Task: among 9 crystals that contain phosphorus, find one whose maximum zone-centre phonon frequency without LO shift is 377.8 cm⁻¹, within 5.0 cm⁻¹. The maximum zone-centre phonon frequency without LO shift comes from MACE-MPA-0 calculations in MACE 0.3.16, done one at a time.

The mean atomic mass is already known for every candidate:

| candidate | structure | mean atomic mass (u) |
|---|---|---|
| Ba2TlPCl2 | P-6m2 | 96.8 |
| Si3Ge3P8 | Pm | 39.3 |
| AlIn2AsP2 | I-4m2 | 65.6 |
| Ti4Al2PC | P-3m1 | 36.1 |
| Al3Ga2InP6 | P31m | 43.4 |
| AlIn2P2N | P3m1 | 55.4 |
| AlSbP2 | Cm | 52.7 |
| Al5As4P | Cm | 46.6 |
| V6PN2 | P-31m | 40.5 |

Previous results for crystals that contain phosphorus suggest a link: a higher mean atomic mass mostly comes with a lower maximum zone-centre phonon frequency without LO shift. The choice of candidates follows this.

1. The first calculation, for Si3Ge3P8, gives 483.1 cm⁻¹.
2. Since the value is too high, AlIn2AsP2 is chosen next for its higher mean atomic mass, 65.6 u. It gives 378.2 cm⁻¹.

That settles it: this is the crystal that was looked for.